Among 12 crystals of three elements, a crystal is sought with a transverse speed of sound of 3.900 km/s, within a tolerance of 0.080 km/s. The transverse speed of sound of each candidate is calculated in turn with MACE-MPA-0, using MACE 0.3.16. For each candidate, the volume per atom has been determined in earlier calculations. These values are collected below.

| candidate | structure | volume per atom (Å³) |
|---|---|---|
| Au2PtIr | P-6m2 | 16.4 |
| Ce3ZrO8 | Pm-3m | 13.0 |
| Al5Ga3Au4 | P-42m | 18.9 |
| HfTaSi | Ima2 | 17.4 |
| AlInP2 | P-6m2 | 22.5 |
| WSiGe | C2/m | 14.3 |
| SiAs2O7 | P2_1/c | 11.3 |
| Li6CdCl8 | Fm-3m | 19.1 |
| Ni5PdGe3 | Amm2 | 12.6 |
| Cr3FeO6 | R3 | 10.3 |
| Al3InO6 | R3 | 9.7 |
| CoNiCu | I4mm | 11.3 |

For crystals of three elements, earlier results suggest that a larger volume per atom usually accompanies a lower transverse speed of sound, and the candidates are chosen with this in mind.

1. The search begins with Al5Ga3Au4, whose transverse speed of sound is calculated to be 1.943 km/s.
2. To raise the result, the search moves to a smaller volume per atom, selecting Cr3FeO6 (10.3 Å³). The value obtained is 3.989 km/s.
3. To lower the result, the search moves to a larger volume per atom, selecting SiAs2O7 (11.3 Å³). The value obtained is 3.958 km/s.

This identifies the crystal sought, and the search concludes after three runs.